### Screening crystals that contain cadmium for a target elastic constant C13

We go through 11 crystals that contain cadmium one at a time, computing the elastic constant C13 with PET-OMat-S in UPET, until one lands within 4.0 GPa of 112.1 GPa. The table lists the mean nearest-neighbour distance of every candidate, taken from earlier calculations.

```
candidate,structure,mean nearest-neighbour distance (Å)
Cd5Hg2S7,R3m,2.57
Cd2BiCl,R-3m,3.07
CdGeBiN,P3m1,2.21
Mn3Cd2Ni3C2,P4mm,2.09
Zn3Cd5SeS7,P3m1,2.48
CdSnSeS,R-3m,2.86
Mg3Cd3TeS5,P3m1,2.53
ZnCd2Hg3Te6,P3m1,2.83
CdNi4HgO8,I-4m2,1.99
Sr2Zn5Cd5,P-6m2,2.87
Cd3HgTe3S,P3m1,2.76
```

The choice follows a trend from earlier results: in crystals that contain cadmium, the mean nearest-neighbour distance and elastic constant C13 mostly move in opposite directions, so a larger mean nearest-neighbour distance points to a lower elastic constant C13.

1. We begin the search at Cd3HgTe3S, which yields 24.5 GPa.
2. The result lies below the target. Next is CdNi4HgO8, whose mean nearest-neighbour distance is smaller (1.99 Å), and it yields 119.6 GPa.
3. From the last two results, a straight line places the target at a mean nearest-neighbour distance of about 2.05 Å. Mn3Cd2Ni3C2, with 2.09 Å, lies closest and yields 78.2 GPa.

The search stops here after three runs. The results so far and the search rule put the wanted mean nearest-neighbour distance between 1.99 Å and 2.09 Å, but none of the untried candidates falls in that range. The closest result is 119.6 GPa for CdNi4HgO8.